Which of the films that contain scandium has the band gap we are after?

Here the goal is a band gap of 1.429 eV, to within 0.100 eV, and the candidates are 12 films that contain scandium. Using r2SCAN+D3(BJ)-ATM in the unnamed code, we calculate them one at a time.

From previous calculations, the candidates have these values of mean nearest-neighbour distance:

| candidate | crystal structure | film | mean nearest-neighbour distance (Å) |
|---|---|---|---|
| LaScO3(001) | Pnma | 5.6 Å | 2.09 |
| ScIn2Cu3O6(010) | C2/m | 4.9 Å | 1.87 |
| Sc3InN4(110) | P4/mmm | 4.6 Å | 2.15 |
| YSc4AlN6(110) | – | 9 Å, Al at the surface | 2.11 |
| CuScO2(11-20) | R-3m | 8.0 Å | 1.87 |
| Y2ScInN4(010) | C2/m | 8.4 Å | 2.22 |
| ScN(001) | rock salt | 6.8 Å | 2.19 |
| Sc5As4Se(110) | I4/m | 6.0 Å | 2.61 |
| ScVO4(001) | I4_1/a | 5.3 Å | 1.77 |
| YSc4GaN6(110) | – | 9 Å, Ga at the surface | 2.16 |
| Sc2TaNbO8(010) | Cmmm | 6.9 Å | 1.96 |
| ScHfTaO6(100) | P4_2nm | 4.8 Å | 1.91 |

For films that contain scandium, earlier results show that mean nearest-neighbour distance and band gap tend to move in opposite directions: a larger mean nearest-neighbour distance mostly means a smaller band gap. We use this to pick the next candidate.

1. The search begins with YSc4GaN6(110), giving 0.782 eV.
2. That falls short of the target, which points to a smaller mean nearest-neighbour distance. The choice is LaScO3(001), with a mean nearest-neighbour distance of 2.09 Å, and it comes out at 3.942 eV.
3. The last two results, joined by a straight line, reach the target at a mean nearest-neighbour distance of about 2.15 Å. Among the remaining crystals, Sc3InN4(110) is nearest with 2.15 Å, giving 1.462 eV.

This is the crystal we were looking for.